A search among crystals that contain zinc for a wanted value of mean nearest-neighbour distance

To find a mean nearest-neighbour distance of 2.00 Å, within 0.03 Å, among 10 crystals that contain zinc, I ran PBE calculations in VASP 6.6.1 for one candidate after another. For guidance, the table gives the known mean atomic mass of every candidate.

\begin{tabular}{lrr}
\hline
candidate & structure & mean atomic mass (u) \\
\hline
ZnSnPb4Te6 & P-3m1 & 148.21 \\
ZnCdF4 & I4\_1/amd & 42.30 \\
ZnPb2TeS2 & I4mm & 111.92 \\
Zn2CdTe3 & P3m1 & 104.33 \\
Zn5CuO6 & P3m1 & 40.54 \\
ZnS & wurtzite & 48.72 \\
TiZnBi2O6 & P4mm & 62.72 \\
ErZn5 & P6/mmm & 82.36 \\
Zn3Cd5SeS7 & P3m1 & 66.35 \\
LaZn2InAs & P4/nmm & 91.88 \\
\hline
\end{tabular}

As a guide, earlier results for crystals that contain zinc suggest that a higher mean atomic mass usually goes with a larger mean nearest-neighbour distance, and candidates are chosen on that basis.

1. The calculation for ZnCdF4, the first candidate, gives 2.26 Å.
2. The value is too high. Moving to a lower mean atomic mass, the next candidate was Zn5CuO6, with 40.54 u, and it gave 1.99 Å.

This crystal is therefore the one that was sought.